Screening crystals that contain barium for a desired maximum zone-centre phonon frequency without LO shift

The aim is to find, among 12 crystals that contain barium, one with a maximum zone-centre phonon frequency without LO shift of 789 cm⁻¹ within 30 cm⁻¹. Candidates are calculated one at a time with PET-OMAD-S in UPET 0.3.1.

The table below lists the volume per atom for each candidate, taken from earlier calculations.

| candidate | structure | volume per atom (Å³) |
|---|---|---|
| BaAgAs | P6_3/mmc | 26.9 |
| BaO | zinc blende | 25.7 |
| BaSe | rock salt | 35.3 |
| BaInAs | P6_3/mmc | 30.6 |
| Ba3Si2 | P4_32_12 | 32.0 |
| BaAuSF | P4/nmm | 20.1 |
| BaO | rock salt | 20.9 |
| BaSrPd4As4 | C2/m | 20.1 |
| BaC2 | C2/m | 22.8 |
| BaCaTi2O6 | Fm-3m | 12.0 |
| BaPbO3 | Imma | 15.8 |
| BaPtSi3 | I4mm | 19.2 |

Previous calculations on crystals that contain barium show a tendency for the maximum zone-centre phonon frequency without LO shift to be lower when the volume per atom is larger, and this informs the selection. First, BaO (zinc blende) is calculated, giving 268 cm⁻¹. The value lies below the target. The next candidate has a smaller volume per atom: BaPtSi3, at 19.2 Å³, which gives 345 cm⁻¹. This is too low, so a crystal with a smaller volume per atom is taken next: BaCaTi2O6, whose volume per atom is 12.0 Å³. It gives 798 cm⁻¹. With the target at 789 cm⁻¹, this result is close enough, and the search concludes with this crystal.